At which pressure does the volume per atom of Pd3Pt2Ge2Sn3 (P3m1) come to 19.0 Å³, within 0.1 Å³? We answer this with r2SCAN calculations in VASP. Runs are available at 0, 2, 4 and 6 GPa and at no other setting.

At 4 GPa, the first calculation yields 19.4 Å³. It is known that pressure lowers the volume per atom. As the present result is too high, the search continues with 6 GPa and finds 19.1 Å³. This falls inside the tolerance, and no further run is needed.